Using CP2K 2026.2 with PBE, I searched for the biaxial strain in its plane at which the minimum direct gap of MoSeS (single layer) comes to 1.798 eV, within 0.020 eV. For this check, the available settings are -2, -1, 0, +1 and +2 %, so the answer has to come from one of those.

The first calculation, at 0 %, gives 1.581 eV. Below target. To see which way to go, the next run is at -1 %, with 1.688 eV.

The last two runs, joined by a straight line, hit the target at roughly -2.0 %. -2 % is the nearest setting I can use, and it gives 1.801 eV. That is within the tolerance, so the search stops here.

The table below lists every run so far, oldest first.

```
strain (%)	minimum direct gap (eV)
0	1.581
-1	1.688
-2	1.801
```